In this part I wanted to find out at which pressure the volume per atom of Cs2SnPbBr3Cl3 (Pm) reaches 32.48 Å³, within 0.30 Å³. To answer this I ran calculations with SevenNet-l3i5+D3(BJ) in SevenNet. The settings available to me were 0, 1.5, 3 and 4.5 GPa, and no others.

At 0 GPa, where I began, the value came out as 36.50 Å³.

The value so far was too high. Since pressure lowers the volume per atom, I moved to 1.5 GPa, which gave 34.16 Å³.

From a linear estimate based on the last two runs, the target should be at about 2.6 GPa. I ran the closest available setting, 3 GPa, and got 32.39 Å³.

Since this lies within the tolerance, I took it as the final result and stopped.